# Searching films that contain oxygen for a wanted ionisation energy

Among 11 films that contain oxygen, the task is to find one with an ionisation energy of 3.862 eV, within 0.200 eV. Candidates were run with r2SCAN in the unnamed plane-wave code, one by one. For reference, here is the mean nearest-neighbour distance of every candidate, taken from previous calculations.

| candidate | crystal structure | film | mean nearest-neighbour distance (Å) |
|---|---|---|---|
| Sr3SiO(001) | Pnma | 14.1 Å | 2.6446 |
| HgSO4(100) | Pmn2_1 | 16.4 Å | 1.6099 |
| Y10S2O13(100) | – | 11 Å, S at the surface | 2.2395 |
| SnSiO4(010) | Cmmm | 13.0 Å | 1.8422 |
| Al2O3(001) | C2/m | 16.5 Å | 1.7669 |
| Ta2O5(100) | Cmmm | 9.7 Å | 1.9162 |
| Li3SbO4(100) | I4/mmm | 6.2 Å | 1.9756 |
| Ba2HfO4(001) | I4/mmm | 13.3 Å | 2.2720 |
| ScTaO4(100) | Cmmm | 6.7 Å | 1.8868 |
| ZnMoO4(001) | P2/c | 7.3 Å | 1.8158 |
| ZnO(110) | P4_2/mnm | 9.8 Å | 1.8979 |

Earlier data on films that contain oxygen point the way here. Those with a larger mean nearest-neighbour distance mostly show a lower ionisation energy.

Starting with Sr3SiO(001), the calculated ionisation energy is 1.802 eV.

Too low, so we looked for a smaller mean nearest-neighbour distance. The choice is Ba2HfO4(001), whose mean nearest-neighbour distance is 2.2720 Å, and the result is 3.819 eV.

This crystal meets the target of 3.862 eV and is the one we wanted. The search took two runs.